## How the biaxial strain in the (001) plane controls the strain normal to the plane of Ti5Mo2C3N4 (Cm)

Using Quantum ESPRESSO and PBEsol, we look for the biaxial strain in the (001) plane at which the calculated strain normal to the plane of Ti5Mo2C3N4 (Cm) equals 1.236 %, allowing a deviation of 0.200 %. Keep in mind that runs are available only at -3, -1.5, +1.5 and +3 %, so the answer has to be one of these values.

Our first run is at -3 %, and it comes out at 2.285 %. Since the value is too high and a crystal that is stretched in a plane usually gets thinner across it, there is no need to test settings on the other side. The next run, at -1.5 %, produces 1.101 %. This result is within the tolerance, which completes the search. Interpolated between the runs, the setting for exactly 1.236 % comes out at around -1.67 %.